## Finding the biaxial strain in the (001) plane that gives Ga2Cu (P4/mmm) a chosen Fermi velocity

Which biaxial strain in the (001) plane yields a Fermi velocity of 11.263 ×10⁵ m/s (within 0.020 ×10⁵ m/s) for Ga2Cu (P4/mmm)? We answer with r2SCAN calculations in GPAW 26.7.0. Only -2.25, -1.5, -0.75 and 0 % are available as settings for the runs.

The first run, at -1.5 %, gives 11.384 ×10⁵ m/s. Since the value is too high and the direction unknown, we add a run at -0.75 %. It returns 11.262 ×10⁵ m/s. That is close enough to the target 11.263 ×10⁵ m/s, and the search ends. It takes two runs in total. Interpolation between the runs puts exactly 11.263 ×10⁵ m/s at about -0.756 %.